**Locating the share of Ti replaced by Nb at which TiC (rock salt) attains a prescribed heat capacity at 300 K**

We ask what share of Ti replaced by Nb brings the heat capacity at 300 K of TiC (rock salt) to 18.11 J/(K·mol of atoms), allowing a deviation of 0.08 J/(K·mol of atoms). The answer is sought through calculations with PBEsol in VASP. Runs are possible at no settings other than 0, 25, 50, 75 and 100 %, so the question can be answered only to within the spacing of this set.

A first calculation at 75 % yields 18.30 J/(K·mol of atoms). This is too high, and since a single run does not show which way to go, a second run is made at 100 %. It gives 18.67 J/(K·mol of atoms). Since the last change took the result further from the target, the next setting, 50 %, lies on the opposite side. It yields 18.07 J/(K·mol of atoms). With this value inside the tolerance, the search comes to an end. Interpolating between the runs, one would reach exactly 18.11 J/(K·mol of atoms) at about 54.3 %.